For LaAlO3 (cubic perovskite), the question is which strain along [110] under uniaxial stress gives a band gap of 3.261 eV, to within 0.020 eV. It is answered with LDA calculations in CP2K. No settings other than 0, +1, +2 and +3 % are available for calculation.

Starting at +3 % gives 2.912 eV. Because the opening run sat at an extreme of the range and fell short, the search can move in one direction only. +1 % is next and yields 3.148 eV. From the last two runs, a linear estimate places the target at roughly 0.0 %. The run at 0 %, the nearest setting, yields 3.263 eV. This is within the tolerance, so the search ends.

The table below gives every run, in chronological order.

\begin{tabular}{lr}
\hline
strain (\%) & band gap (eV) \\
\hline
3 & 2.912 \\
1 & 3.148 \\
0 & 3.263 \\
\hline
\end{tabular}